Adjustment of biaxial strain in the (0001) plane to obtain a given strain normal to the plane in Ga4Te2SeS (P3m1)

The aim is to find the biaxial strain in the (0001) plane for which Ga4Te2SeS (P3m1) has a strain normal to the plane of 0.887 %, to within 0.100 %. Calculations with PET-MAD-S 1.6+D3(BJ), carried out in UPET, serve this purpose. Calculations can be performed only at the following settings: -2.4, -1.2, +1.2 and +2.4 %.

An initial calculation at -2.4 % yields 1.304 %.

It is known that a crystal that is stretched in a plane usually gets thinner across it. As the value at this stage is too high, the search proceeds to -1.2 %, which gives 0.660 %.

No available setting reproduces the target of 0.887 % within the tolerance. It lies between the results for the neighbouring settings -2.4 % and -1.2 %, of which -1.2 % comes closer, giving 0.660 %. A straight line through the two results reaches the target at approximately -1.6 %.